## Setting the volume per atom of Na2LiNi3O6 (P-1) by adjusting the biaxial strain in the (010) plane

Target: a volume per atom of 9.539 Å³ for Na2LiNi3O6 (P-1), within 0.030 Å³. The biaxial strain in the (010) plane is varied in PET-OMat-S runs with UPET 0.3.1. Runs are possible only at -4.5, -3, -1.5 and 0 %.

The first run, at 0 %, gives 9.743 Å³. Because stretching a crystal usually gives it more volume, a value that is too high points to -3 % as the next setting. It gives 9.371 Å³. Drawing a straight line through the last two results puts the target near -1.6 %. The closest available setting is -1.5 %, which gives 9.558 Å³. That is close enough to the target of 9.539 Å³, and the search stops after three runs.